Among 12 films that contain sulfur, we look for one with an ionisation energy of 6.22 eV within 0.07 eV. r2SCAN calculations in VASP handle one candidate after the other.

From earlier calculations, the mean nearest-neighbour distance of every candidate is known:

\begin{tabular}{lrrr}
\hline
candidate & crystal structure & film & mean nearest-neighbour distance (Å) \\
\hline
CaSO4(001) & Cmcm & 3.5 Å & 1.63 \\
Sr2SeS(110) & P4/mmm & 6.2 Å & 3.00 \\
La2SO2(10-11) & P-3m1 & 6.2 Å & 2.46 \\
Zn2BeSeS2(11-20) & P3m1 & 7.5 Å & 2.20 \\
Sn2Pb3Se4S(11-20) & R3m & 6.4 Å & 2.69 \\
MgPbS2(010) & Pmmn & 14.2 Å & 2.66 \\
CdPbSeS(11-20) & P3m1 & 4.1 Å & 2.70 \\
MgZn3Cd2S6(10-10) & P31m & 17.6 Å & 2.36 \\
CdHgTeS(11-20) & P3m1 & 4.4 Å & 2.54 \\
K2S3(100) & Cmc2\_1 & 7.2 Å & 2.49 \\
KYS2(11-20) & R-3m & 4.1 Å & 2.74 \\
SnS2(001) & Fd-3m & 7.8 Å & 2.52 \\
\hline
\end{tabular}

Among films that contain sulfur, a larger mean nearest-neighbour distance mostly goes with a lower ionisation energy, according to earlier results. The search uses this to pick candidates.

1. The search begins with MgPbS2(010), which gives 4.74 eV.
2. Since the value is too low, we move to a smaller mean nearest-neighbour distance and calculate Zn2BeSeS2(11-20) (2.20 Å), which yields 6.20 eV.

The result falls within the tolerance of the target, so this crystal is the one sought, found after two runs.